# Finding a desired minimum direct gap among crystals with the wurtzite structure

This search covers 14 crystals with the wurtzite structure. We seek a minimum direct gap of 1.41 eV within 0.20 eV. Each candidate is calculated in turn with r2SCAN in VASP.

The volume per atom of the candidates, from earlier calculations, is listed below.

<table>
<tr><th>candidate</th><th>volume per atom (Å³)</th></tr>
<tr><td>AlN</td><td>10.38</td></tr>
<tr><td>MgS</td><td>22.58</td></tr>
<tr><td>AlSb</td><td>29.54</td></tr>
<tr><td>AuCl</td><td>22.77</td></tr>
<tr><td>GaN</td><td>11.44</td></tr>
<tr><td>SiSn</td><td>27.18</td></tr>
<tr><td>AgH</td><td>11.34</td></tr>
<tr><td>GeS</td><td>25.27</td></tr>
<tr><td>BeO</td><td>6.88</td></tr>
<tr><td>LaN</td><td>21.84</td></tr>
<tr><td>CdS</td><td>25.47</td></tr>
<tr><td>BeTe</td><td>22.70</td></tr>
<tr><td>BP</td><td>11.64</td></tr>
<tr><td>CuI</td><td>27.27</td></tr>
</table>

For crystals with the wurtzite structure, volume per atom and minimum direct gap mostly move in opposite directions in earlier results. A larger volume per atom therefore suggests a smaller minimum direct gap.

The search begins with GaN, which gives 2.30 eV.

Too high, so a crystal with a larger volume per atom is tried: BP, at 11.64 Å³, which gives 2.94 eV.

For BP, the value went the wrong way. The volume per atom alone does not decide the result. We continue. Since the value is too high, we try LaN. Its volume per atom of 21.84 Å³ is larger. The result is 1.77 eV.

A straight line gives about 24.98 Å³ for the volume per atom. Among the remaining crystals, GeS (25.27 Å³) is nearest. The result is 1.72 eV.

Since the value is too high, we try CuI. Its volume per atom of 27.27 Å³ is larger. The result is 1.73 eV.

The value for CuI moved away from the target. Thus volume per atom is not the only factor. We go on. Since the value is too high, we try AlSb. Its volume per atom of 29.54 Å³ is larger. The result is 1.38 eV.

It meets the target within the tolerance. The search ends after six runs.